The task is to pick out, from 11 crystals that contain fluorine, a crystal whose minimum direct gap is 3.921 eV within 0.400 eV. Candidates are run one after another with GLLB-SC in GPAW 26.7.0. Before these runs the structures were relaxed with a different method, r2SCAN.

Before starting, the mean atomic mass of each crystal is available, as follows.

| candidate | mean atomic mass (u) |
|---|---|
| NaF (rock salt) | 20.99 |
| SnPbBr2F2 (P4mm) | 87.29 |
| CsTlF3 (Fm-3m) | 78.86 |
| K2SnF6 (Fm-3m) | 34.54 |
| PbClF (P6_3/mmc) | 87.22 |
| KMgF3 (cubic perovskite) | 24.08 |
| CaSnF6 (Fm-3m) | 34.10 |
| Cs2GeF6 (Fm-3m) | 50.27 |
| SnClF (P4/nmm) | 57.72 |
| CdSnF6 (R-3) | 43.14 |
| Rb2SiF6 (Fm-3m) | 34.78 |

For crystals that contain fluorine, a higher mean atomic mass has mostly gone with a smaller minimum direct gap in earlier results. This guides the choice here.

For KMgF3, taken first, the calculated minimum direct gap is 13.342 eV. The value is too high, so the next pick has a higher mean atomic mass. PbClF, with 87.22 u, gives 5.818 eV. Going to a higher mean atomic mass because the value is too high: SnPbBr2F2, mean atomic mass 87.29 u, result 4.026 eV. Match found: this is the crystal that was looked for. Search closed.